Using SevenNet-0 in SevenNet 0.13.0, I went through 8 crystals of three elements one at a time to find one with a transverse speed of sound of 2.6 km/s, allowing 0.1 km/s.

The mean nearest-neighbour distance of each candidate was already known from earlier calculations:

```json
[
  {"candidate": "Al5CuAg", "structure": "P-6m2", "mean nearest-neighbour distance (Å)": 2.708},
  {"candidate": "Zr3HfN4", "structure": "P4/mmm", "mean nearest-neighbour distance (Å)": 2.274},
  {"candidate": "Fe3Co2Pd", "structure": "P-3m1", "mean nearest-neighbour distance (Å)": 2.415},
  {"candidate": "Nb2GeO6", "structure": "P-3m1", "mean nearest-neighbour distance (Å)": 2.085},
  {"candidate": "Mg5CuO6", "structure": "C2/m", "mean nearest-neighbour distance (Å)": 2.069},
  {"candidate": "Al5In3O12", "structure": "P1", "mean nearest-neighbour distance (Å)": 1.933},
  {"candidate": "FeNiPt", "structure": "P3m1", "mean nearest-neighbour distance (Å)": 2.515},
  {"candidate": "CoNiMo2", "structure": "Pmmm", "mean nearest-neighbour distance (Å)": 2.577}
]
```

Among crystals of three elements, earlier results showed mean nearest-neighbour distance and transverse speed of sound mostly moving in opposite directions: a larger mean nearest-neighbour distance usually meant a lower transverse speed of sound. This guided the choice.

1. The first candidate was FeNiPt, and its transverse speed of sound came out as 1.7 km/s.
2. The result was below the target, so the next candidate needed a smaller mean nearest-neighbour distance. I chose Zr3HfN4 (2.274 Å), which gave 3.4 km/s.
3. A straight line through the last two results put the target at a mean nearest-neighbour distance of about 2.387 Å. Of the crystals left, Fe3Co2Pd came nearest (2.415 Å), and it gave 2.4 km/s.

No untried candidate had a mean nearest-neighbour distance between 2.274 Å and 2.415 Å, which is where the results and the search rule placed the crystal we were after. I closed the search at that point. The closest value came from Fe3Co2Pd, at 2.4 km/s.